We search for the pressure that sets the lattice parameter a of In5AsP4 (I-4) to 9.289 Å within 0.010 Å. Each run uses PBE in GPAW. Calculations are available only at 0, 2, 4 and 6 GPa.

We start at 0 GPa. This gives 9.471 Å. The current result is too high. It is known that pressure usually shortens the lattice parameters. This points to 2 GPa, which yields 9.371 Å. Fitting a straight line to the last two points gives roughly 3.6 GPa. The nearest setting we can use is 4 GPa. It returns 9.285 Å. This is within the tolerance, so no further run is needed.